**A search among films with (11-20) faces for a prescribed electron affinity**

This study searches 15 films with (11-20) faces for an electron affinity of 4.659 eV within 0.070 eV. Each candidate is evaluated in turn with r2SCAN+rVV10 as implemented in VASP. Structural relaxation was carried out beforehand at the PBEsol level. The candidates are listed below together with their band gap, as obtained in earlier calculations.

| candidate | crystal structure | film | band gap (eV) |
|---|---|---|---|
| GaInAsP(11-20) | – | 8 Å, As at the surface | 1.694 |
| In3As2P(11-20) | P3m1 | 8.5 Å | 1.319 |
| KBiS2(11-20) | R-3m | 12.3 Å | 2.121 |
| AgBiS2(11-20) | R-3m | 8.0 Å | 1.007 |
| Li2Ga2SeS3(11-20) | – | 8 Å, Se at the surface | 2.400 |
| AlGaInAs3(11-20) | P3m1 | 6.2 Å | 0.552 |
| Si2GeSn(11-20) | R3m | 8.2 Å, H-capped | 1.396 |
| Li2Ga2TeS3(11-20) | – | 8 Å, Te at the surface | 2.086 |
| Ga4SbAsN2(11-20) | – | 7 Å, Sb at the surface | 0.763 |
| MgSnN2(11-20) | R3m | 6.8 Å | 0.671 |
| GaInN2(11-20) | P3m1 | 10.1 Å | 1.009 |
| Ga2AsN(11-20) | P3m1 | 3.6 Å | 2.344 |
| Sn2PbS3(11-20) | P-3m1 | 8.2 Å | 1.075 |
| AlBN2(11-20) | P3m1 | 4.3 Å | 2.341 |
| HgTe(11-20) | wurtzite | 11.5 Å | 0.862 |

Among films with (11-20) faces, previous calculations show that a larger band gap generally accompanies a smaller electron affinity. The selection is informed by this correlation. The first candidate, Li2Ga2SeS3(11-20), gives an electron affinity of 3.890 eV. As this falls short of the target, a crystal with a smaller band gap is chosen next: GaInAsP(11-20), with 1.694 eV, which gives 3.760 eV. GaInAsP(11-20) does not follow the expected trend, as its result lies further from the target. Evidently the band gap is not decisive on its own, and further candidates are calculated. Since the result lies below the target, the next candidate should have a smaller band gap. The choice is Ga4SbAsN2(11-20) (0.763 eV), giving 4.138 eV. With the value too low, a smaller band gap is sought, and AlGaInAs3(11-20) (0.552 eV) is selected. It returns 4.788 eV. From a linear estimate through the last two points, the target should lie at a band gap of approximately 0.594 eV. We therefore calculate MgSnN2(11-20) (0.671 eV), the nearest remaining candidate, obtaining 4.639 eV. The target is reproduced within the tolerance, and this crystal is accordingly selected.